**Search over pressure for a set minimum optical phonon frequency in Mg2Ge (antifluorite)**

Question: which pressure brings the minimum optical phonon frequency of Mg2Ge (antifluorite) to 230 cm⁻¹, within 2 cm⁻¹? Method: PBEsol in Quantum ESPRESSO 7.5. Calculations can be run at 0, 1.5, 3 and 4.5 GPa and at no other settings.

The first run, at 0 GPa, gives 216 cm⁻¹. An extreme setting was tried first. The value it gave was too low. Only one direction is left open. With 3 GPa, the value is 236 cm⁻¹. The next setting comes from a straight line through the last two runs, which gives about 2.1 GPa. The nearest available choice is 1.5 GPa. The run there gives 226 cm⁻¹. The results for 1.5 GPa and 3 GPa lie on either side of 230 cm⁻¹. These two settings are neighbours, so nothing lies between them. Neither is close enough. 1.5 GPa comes closest, with 226 cm⁻¹. Interpolating in a straight line gives about 2.1 GPa.